To find a crystal among 14 crystals that contain titanium whose formation energy equals -0.506 eV/atom within 0.100 eV/atom, we calculated the formation energy candidate by candidate using MACE-MPA-0 in MACE 0.3.16. The following table gives, for each candidate, the mean nearest-neighbour distance known from earlier calculations.

| candidate | structure | mean nearest-neighbour distance (Å) |
|---|---|---|
| TiSnSe4 | Imma | 2.612 |
| TiTa5C6 | Cmmm | 2.215 |
| Zr2TiSnO8 | Pmma | 2.055 |
| CaTiO3 | cubic perovskite | 2.105 |
| Ti5SiC6 | P31m | 1.997 |
| TiVSi4 | P2/c | 2.491 |
| Ti5AlRuC3 | R3m | 2.238 |
| TiW2 | Fmmm | 2.735 |
| TiSnTe | P3m1 | 2.778 |
| Hf4TiC5 | Immm | 2.281 |
| Ti2NbCN2 | P-3m1 | 2.154 |
| TiNbMo2N4 | Pmmm | 2.115 |
| Ti2TaSi6 | C222 | 2.549 |
| Mg2HfTiO6 | R3 | 1.981 |

For crystals that contain titanium, a larger mean nearest-neighbour distance has mostly been found alongside a higher formation energy in earlier results, which informed the order in which candidates were examined.

1. The initial calculation, for Hf4TiC5, gives -0.969 eV/atom.
2. As the value lies below the target, the search continued with TiVSi4, which has a larger mean nearest-neighbour distance of 2.491 Å and gives -0.513 eV/atom.

With agreement within the tolerance, this crystal is the one sought, found after two runs.